## Screening crystals that contain vanadium for a target density

This search looks among 13 crystals that contain vanadium for one with a density of 6.79 g/cm³, within 0.30 g/cm³. Candidates are calculated one by one with SevenNet-l3i5 in SevenNet.

All candidates have a known mean atomic mass. The table gives these values.

| candidate | structure | mean atomic mass (u) |
|---|---|---|
| VMn2Al | Heusler | 47.0 |
| VMoN2 | P-6m2 | 43.7 |
| V2MnCo | P4/mmm | 53.9 |
| TiV3Co3PdSi4 | Pm | 49.7 |
| V12AlSn3 | Fm-3 | 62.2 |
| VIr3 | Cu3Au type | 156.9 |
| Ta2VCN2 | P3m1 | 75.5 |
| VWGe | I4mm | 102.5 |
| VTl2CS | P-6m2 | 100.8 |
| TaNbVSi6 | P2 | 54.8 |
| VCoSi | half-Heusler | 46.0 |
| VSO5 | Pnma | 23.3 |
| TaV3O8 | Cmmm | 38.5 |

Earlier results for crystals that contain vanadium show a trend. Those with a higher mean atomic mass mostly have a higher density. We use this to guide the choice.

For VSO5, the first candidate, the calculated density is 2.85 g/cm³.

Too low. A crystal with a higher mean atomic mass is next. TaNbVSi6 has 54.8 u and gives 6.42 g/cm³.

Joining the last two results by a straight line points to a mean atomic mass near 58.1 u. V12AlSn3 is nearest among those left, with 62.2 u, and gives 6.89 g/cm³.

The result is close enough to the target of 6.79 g/cm³. This crystal is the answer, found after three runs.